This part concerns Li5PS4Cl2 (Amm2). Using PBE calculations in VASP, I search for the biaxial strain in the (001) plane at which its effective hole mass is 1.36 mₑ, give or take 0.01 mₑ. All structures were relaxed beforehand with r2SCAN, and I kept them fixed for the calculations reported here. My runs are restricted to -1, -0.5, 0 and +0.5 %.

My first calculation was at 0 %. The result is 1.47 mₑ.
The value is too high so far. With only one point the direction is unknown, so next I calculated at -1 % and got 1.36 mₑ.
This is within the tolerance, so I stopped the search after two runs.